Tuning the density of states near the Fermi level of HfRh3 (Cu3Au type) by thickness of a film with (111) faces

The question is at which thickness of a film with (111) faces the density of states near the Fermi level of HfRh3 (Cu3Au type) comes to 1.060 states/eV per atom to within 0.006 states/eV per atom. It is answered by calculations with r2SCAN in the unnamed code. Only the settings 4.5, 6.7, 9 and 11.2 Å are available for the calculations.

Run 1, at 6.7 Å, gives 1.011 states/eV per atom. The value falls short of the target, and one run does not show which way to go, so 11.2 Å is tried next. It gives 0.932 states/eV per atom. The result moved away from the target, so the direction is reversed and 4.5 Å is tried, yielding 1.059 states/eV per atom. With this result inside the tolerance, the search is concluded.